## Band gap among films that contain mercury

Out of 12 films that contain mercury, which one has a band gap of 1.85 eV (within 0.07 eV)? To find out, we calculated the band gap for the candidates one after the other, using PBEsol in GPAW 26.7.0.

For each candidate, the mean nearest-neighbour distance is known from previous calculations:

```
candidate	crystal structure	film	mean nearest-neighbour distance (Å)
Zn2HgSeS2(100)	Imm2	3.9 Å	2.309
Zn2HgSe3(100)	Imm2	6.1 Å	2.433
Ti2HgSn(110)	Pmmm	7.3 Å	2.843
Zn2HgTe2Se(11-20)	P3m1	6.4 Å	2.547
MgZnHgS3(11-20)	P3m1	7.9 Å	2.357
Rb3AuHg2S3(100)	–	10 Å, Hg at the surface	2.793
HgS(110)	zinc blende	16.7 Å	2.506
HgTe(10-10)	wurtzite	12.0 Å	2.773
Cd5HgTe3Se3(010)	Cm	13.4 Å	2.647
Hg2TeSe(110)	Pmc2_1	7.8 Å	2.644
Cd2HgTeS2(11-20)	P3m1	6.4 Å	2.534
MgHg2Te3(100)	I-4m2	6.9 Å	2.765
```

Earlier results for films that contain mercury show that those with a larger mean nearest-neighbour distance mostly have a smaller band gap. We used this to guide which candidate to try.

First we calculated HgS(110): 0.28 eV. This is too low, so next we tried a crystal with a smaller mean nearest-neighbour distance: MgZnHgS3(11-20), whose mean nearest-neighbour distance is 2.357 Å. It gives 1.86 eV. This crystal fits the target of 1.85 eV, and the search ends after two runs.